SrZrN2 (R-3m): reaching a target density by varying the biaxial strain in the (0001) plane

We want to find the biaxial strain in the (0001) plane at which the density of SrZrN2 (R-3m) reaches 5.714 g/cm³, within 0.020 g/cm³. To answer this, we run PBEsol calculations in Quantum ESPRESSO 7.5. We are restricted here to a fixed set of settings, namely 0, +1.2, +2.4 and +3.6 %.

Our starting point is 0 %. There the result is 6.033 g/cm³. We know that stretching a crystal usually lowers its density. With the current value too high, this points to +1.2 % as the next setting, and the run there gives 5.922 g/cm³. By a linear estimate through the last two runs, the target lies near +3.4 %. The run at +3.6 %, the nearest available setting, gives 5.712 g/cm³. This is within the tolerance, so the search ends here.